**Crystals of four elements: a search on effective electron mass**

Question: which of 10 crystals of four elements has an effective electron mass of 0.28 mₑ, within 0.03 mₑ? We calculate the effective electron mass one candidate at a time, using r2SCAN in VASP.

The minimum direct gap of every candidate is already known from earlier calculations. Here they are.

```
candidate    structure  minimum direct gap (eV)
Sc2AgAsSe2       I-4m2                     1.86
Cs2KAsI6         Fm-3m                     2.59
Al2Ga2Sb3As         Pm                     0.52
Na2TaNbSe6          R3                     1.04
CaMgC2O6           R-3                     6.16
Sr2SnPbO6         I4/m                     1.34
SrCaPt2O6        P-6m2                     2.26
Zn2Pb3Te4Se       C2/m                     0.61
HfSiGeO6            P2                     5.18
RbKCa2F6         Fm-3m                     7.23
```

We pick candidates using earlier results for crystals of four elements. In that group, minimum direct gaps and effective electron masses mostly rise together.

We start with HfSiGeO6. The result is 0.61 mₑ. Above target. The next choice is SrCaPt2O6, with a smaller minimum direct gap of 2.26 eV. Its result is 0.89 mₑ. Against expectation, SrCaPt2O6 lands further from the target. Other factors besides the minimum direct gap play a role. Since the value is too high, we look for a smaller minimum direct gap. Al2Ga2Sb3As has 0.52 eV. It gives 0.10 mₑ. A linear estimate from the last two points suggests a minimum direct gap near 0.92 eV. The closest remaining crystal is Na2TaNbSe6, at 1.04 eV. The result is 0.53 mₑ. From a linear estimate, the target sits at a minimum direct gap of about 0.74 eV. Zn2Pb3Te4Se (0.61 eV) is the closest candidate left. We get 0.28 mₑ. This crystal matches the target within the tolerance. The search is done.